Screening crystals of space group Pm by transverse speed of sound

This search asks which of 10 crystals of space group Pm has a transverse speed of sound of 2.4 km/s, within 0.1 km/s. We calculate the transverse speed of sound with SevenNet-0 in SevenNet 0.13.0, one candidate at a time.

We already know the mean atomic mass of every candidate, as the following table shows.

| candidate | mean atomic mass (u) |
|---|---|
| Ni3Ag2PdSn2 | 92.0 |
| Ni8Si7Ge | 46.2 |
| Mg2AlGaIn2O8 | 35.9 |
| Ni2Pt2Si3Ge | 83.1 |
| Co2Ni3Pd3Ge8 | 74.6 |
| Cd4Te2SeS | 102.0 |
| NiPtIr2Ge4 | 116.1 |
| Co5Ni3Si3Ge5 | 57.4 |
| InBSbAs | 80.6 |
| GaIn2BAs4 | 76.2 |

Earlier results for crystals of space group Pm show that those with a higher mean atomic mass mostly have a lower transverse speed of sound. This guides the choice among the candidates. The first candidate is Co2Ni3Pd3Ge8, with a transverse speed of sound of 1.8 km/s. That is too low, so the next candidate has a lower mean atomic mass: Ni8Si7Ge, at 46.2 u. It gives 2.4 km/s. This crystal meets the target, and the search ends.